## Finding the biaxial strain in the (0001) plane that gives AlGa3O6 (R3) a chosen minimum direct gap

The question: at which biaxial strain in the (0001) plane does the minimum direct gap of AlGa3O6 (R3) reach 3.847 eV, within 0.040 eV? Calculations with r2SCAN in VASP 6.6.1 answer it. Runs are available only at 0, +1, +2 and +3 %.

At +1 %, the first run yields 4.135 eV. Too high so far. We cannot yet tell which way to move. The second run, at +3 %, yields 3.598 eV. Fitting a straight line to the last two runs gives about +2.1 %. So the next run is at +2 %. It gives 3.865 eV. This meets the target within the tolerance. The search took three runs.

The table lists every run described above, in the order in which it was made.

```
strain (%),minimum direct gap (eV)
1,4.135
3,3.598
2,3.865
```